Take 11 crystals of space group R3m that contain carbon. We're looking for an elastic constant C12 of 79 GPa, to within 4 GPa. We compute one candidate at a time, with PET-MAD-S 1.6 in UPET.

Here is what earlier calculations give for the formation energy of each candidate.

| candidate | formation energy (eV/atom) |
|---|---|
| NbSi4C5 | -0.185 |
| B2CS | -0.199 |
| Hf2Mo2C3N | -0.721 |
| HfTaSiC | -0.680 |
| GeSn5C2 | 0.593 |
| Si5GeC4 | -0.036 |
| TaWMoC2 | -0.204 |
| Al4SnC2 | 0.050 |
| HfWSiC | -0.385 |
| NbMoCN | -0.570 |
| HfTa2WC4 | -0.620 |

We look at earlier results for crystals of space group R3m that contain carbon. Those with a higher formation energy mostly show a lower elastic constant C12. So we choose with that in mind.

For HfWSiC, the elastic constant C12 is 115 GPa. That's our starting point.

That's above the target. We go for a higher formation energy: NbSi4C5, with -0.185 eV/atom. Result: 102 GPa.

From the last two points, a straight line gives a formation energy of roughly 0.169 eV/atom. Al4SnC2 is closest among the rest, at 0.050 eV/atom. We get 82 GPa.

This crystal fits. The search ends here.